We looked for the thickness of a film with (001) faces at which the minimum direct gap of SnO2 (Pbcn) comes to 0.57 eV, give or take 0.01 eV. All runs were done with PBEsol in VASP. We only have calculations at 5.3, 7.9, 10.5 and 13.1 Å, so those are the settings to choose from.

Starting at 5.3 Å, we get 0.96 eV. An extreme setting was tried first. The value there is too high. Only one direction is left open. Setting 10.5 Å is run next. It yields 0.60 eV. Still short of the target, though moving the right way. Going on to 13.1 Å gives 0.57 eV. That counts as a match for the target, and the search ends here after three runs.